We look among 13 crystals that contain tin for one with a formation energy of -1.2724 eV/atom, within 0.0700 eV/atom. The formation energy is calculated with rev-vdW-DF2 in VASP 6.6.1, one candidate after another. Before the search begins, the mean atomic mass is known for all candidates. The values are listed below.

```
candidate   structure  mean atomic mass (u)
ReSnSeS3         P3m1                 80.01
CdSn2O3        P4/nmm                 66.30
Ca3SnBr8         P3m1                 73.18
TiSn2S6          C2/m                 53.07
SiSnS2F2       Pmn2_1                 41.49
Sn2Se3S          P3m1                 84.40
NbSn4Se2S8       P3m1                 65.48
ZnSn7O8            Cm                 64.02
SnPbAs2           R3m                118.94
CdSnTeSe           Pm                109.42
V2Ge2SnC         P3m1                 62.98
GeSnO2           Aem2                 55.83
MgSn2O3        P4/nmm                 51.62
```

We know from earlier results that, within crystals that contain tin, a higher mean atomic mass usually comes with a higher formation energy, and we let this guide the choice.

Our first calculation is for V2Ge2SnC, and the result is 0.3764 eV/atom.

The result lies above the target, and we therefore turn to a crystal with a lower mean atomic mass: SiSnS2F2, whose mean atomic mass is 41.49 u. It gives -1.4677 eV/atom.

From a straight line through the two latest results, the target should be near a mean atomic mass of 43.77 u. The nearest candidate left is MgSn2O3, at 51.62 u, with a result of -1.7878 eV/atom.

Contrary to the rule of thumb, MgSn2O3 takes us further from the target. The mean atomic mass evidently does not decide the matter alone, and we continue. To raise the value, the next candidate is GeSnO2, with a higher mean atomic mass, namely 55.83 u. Its result is -1.2581 eV/atom.

This value lies within the tolerance of the target, so this crystal is the one we were looking for.